This memo records a search among 10 crystals that contain sodium for a mean nearest-neighbour distance of 2.85 Å within 0.05 Å, calculating one candidate at a time with PBE in GPAW 26.7.0.

Known mean atomic mass for all candidates:

| candidate | mean atomic mass (u) |
|---|---|
| NaAsH6 (R-3m) | 13 |
| K3NaAg8 (P3m1) | 84 |
| NaScSn (half-Heusler) | 62 |
| NaLiS2 (P3m1) | 24 |
| Na2LiGa3Se3S3 (P31m) | 50 |
| KNaH2S2 (Pccm) | 21 |
| NaIn (R-3m) | 69 |
| NaBiSe2 (R-3m) | 97 |
| NaAgSe (P4/nmm) | 70 |
| Na2LiGa3Se3S3 (P31c) | 50 |

For crystals that contain sodium, earlier results show that those with a higher mean atomic mass mostly have a larger mean nearest-neighbour distance. The next candidate is chosen on this basis.

Candidate 1: NaLiS2. Result: 2.47 Å.

The result is below the target, so the next candidate has a higher mean atomic mass: Na2LiGa3Se3S3 (P31m), at 50 u. It gives 2.61 Å.

By a linear estimate from the last two results, the target lies at a mean atomic mass near 95 u. NaBiSe2, at 97 u, is the closest remaining candidate and gives 3.00 Å.

Joining the last two results by a straight line gives a mean atomic mass of roughly 79 u for the target. The closest candidate left is K3NaAg8, with 84 u. It gives 3.10 Å.

The rule of thumb fails for K3NaAg8, whose result moved away from the target. The mean atomic mass is not the sole influence. Further candidates follow. Since the value exceeds the target, NaAgSe is chosen next for its lower mean atomic mass of 70 u. Result: 2.87 Å.

The target of 2.85 Å is met by this crystal, and the search stops here.